Minimum direct gap of crystals that contain magnesium: screening for a target value

Target: minimum direct gap of 2.5 eV, within 0.1 eV, among 11 crystals that contain magnesium. Method revTPSS, program VASP 6.6.1, one candidate per run. The calculations used structures previously relaxed with r2SCAN. Known mean atomic masses of the candidates:

| candidate | structure | mean atomic mass (u) |
|---|---|---|
| CaMgS2 | P4/mmm | 32 |
| Mg3Zn2O5 | Immm | 28 |
| MgHgTe2 | R3m | 120 |
| Mg4As2Se | P-6m2 | 47 |
| MgZnCd2O4 | P3m1 | 47 |
| MgCdC2S6 | R-3 | 35 |
| Mg4Se3S | P-6m2 | 46 |
| MgSnO2 | Pmmn | 44 |
| Mg3Al2N4 | C2/c | 20 |
| MgCd2Te2Se | P3m1 | 97 |
| Mg5Zn3Se4S4 | Cm | 48 |

In earlier results for crystals that contain magnesium, the minimum direct gap is mostly smaller where the mean atomic mass is higher. This was taken as a guide for the search among crystals that contain magnesium.

The search begins with MgHgTe2, which gives 0.4 eV. Too low. Next is Mg5Zn3Se4S4, whose mean atomic mass is lower (48 u). Result: 2.1 eV. From a straight line through the latest two points, a mean atomic mass of about 31 u is expected. CaMgS2 (32 u) is calculated next: 2.5 eV. This result meets the target of 2.5 eV, so the crystal sought has been found, after three runs.